Among 12 crystals that contain carbon, a crystal is sought whose density equals 4.48 g/cm³, within 0.20 g/cm³. Each candidate is calculated in turn with r2SCAN+rVV10 in VASP 6.6.1.

Known values of the mean atomic mass for all candidates appear in the table below.

| candidate | mean atomic mass (u) |
|---|---|
| Zr5TaC4 (P3m1) | 68.51 |
| TiPbC2 (P3m1) | 69.77 |
| VBiC2 (P6_3mc) | 70.99 |
| NbGaC2 (R3m) | 46.66 |
| Sn3C (P3m1) | 92.04 |
| SiC2N4 (Pn-3m) | 15.45 |
| H2C4SN (P2_1/c) | 12.02 |
| SiSnC2 (P-4m2) | 42.70 |
| CS2 (Pa-3) | 25.38 |
| GeSn2C2 (R3m) | 66.81 |
| BeC2 (rutile) | 11.01 |
| Si2GeC (P-4m2) | 35.20 |

Guided by earlier results for crystals that contain carbon, in which a higher mean atomic mass mostly came with a higher density, the search picks its candidates accordingly. The search starts with GeSn2C2, whose density is found to be 6.53 g/cm³. A lower mean atomic mass is needed after this high result, and SiSnC2, at 42.70 u, is calculated next, giving 5.51 g/cm³. A straight line through the last two results places the target at a mean atomic mass of about 18.35 u. Of the remaining candidates, SiC2N4 comes closest (15.45 u), and it gives 1.23 g/cm³. A linear estimate puts the target at a mean atomic mass of about 36.14 u. Of the remaining crystals, Si2GeC is nearest, at 35.20 u, and it yields 3.88 g/cm³. The search ended without a match. Based on the results gathered and the rule that guided the search, the wanted crystal was expected to have a mean atomic mass between 35.20 u and 42.70 u, yet none of the untried candidates fell within that range. The closest result was that of Si2GeC, at 3.88 g/cm³.